Which pressure gives CsAu (CsCl type) the band gap we want

Goal: find the pressure at which the band gap of CsAu (CsCl type) is 0.680 eV, give or take 0.010 eV. The calculations are done with LDA in PySCF 2.15.1. All geometries were relaxed with r2SCAN beforehand. Runs can only be done at the following settings: 0, 1, 2 and 4 GPa.

The first run, at 0 GPa, gives 0.846 eV. The first run already used the setting at one end of the range, and the result came out too high. That leaves only the settings on one side, so the next run uses 2 GPa, which gives 0.676 eV. This is close enough to the target of 0.680 eV, which ends the search after two runs. An interpolation between the runs puts exactly 0.680 eV at roughly 1.95 GPa.